For ZrSe2 (CdI2 type), the question was at which pressure its shortest interatomic distance would equal 2.650 Å, within 0.002 Å. It was answered with PBEsol calculations run in the unnamed plane-wave code. Only -2, -1, 0, 0.9, 1.8, 2.1, 4.2, 4.5, 9, 15, 18, 22.5, 30, 45 and 60 GPa were available as settings for the runs.

The starting point was 0 GPa, where the value came out as 2.655 Å. The value so far was too high. Since pressure usually brings the atoms closer together, the next run used 4.5 GPa, which gave 2.628 Å. From the last two runs, a linear estimate placed the target near 0.83 GPa. The closest setting that could be used was 0.9 GPa, where the value was 2.649 Å. The result matched the target of 2.650 Å within the tolerance, and no further runs were made.

The table below lists all runs described above, in the order in which they were made.

```
pressure (GPa)	shortest distance (Å)
0	2.655
4.5	2.628
0.9	2.649
```